Using LDA in CP2K, we search for the pressure at which the lattice parameter c of GaIn2Se2S2 (P3m1) equals 12.581 Å within 0.020 Å. In this exercise, calculations are limited to 0, 2, 4 and 8 GPa.

The first run, at 0 GPa, gives 12.776 Å.

At this point the result is too high, and pressure usually shortens the lattice parameters. The search therefore continues with 2 GPa, which yields 12.588 Å.

That meets the target of 12.581 Å within the tolerance, and the search ends.